Share of N replaced by C required for a target lattice parameter a in ZrHf4N5 (Immm)

For ZrHf4N5 (Immm), the share of N replaced by C giving a lattice parameter a of 3.1833 Å, within 0.0040 Å, is located through PBEsol calculations in Quantum ESPRESSO. The answer must come from runs at 0, 20, 80 and 100 %, since these are the only settings that can be computed.

The first run, at 20 %, gives 3.2078 Å. Above target, direction unknown. Next run at 0 %: 3.1860 Å. The target is met within the tolerance, which ends the search.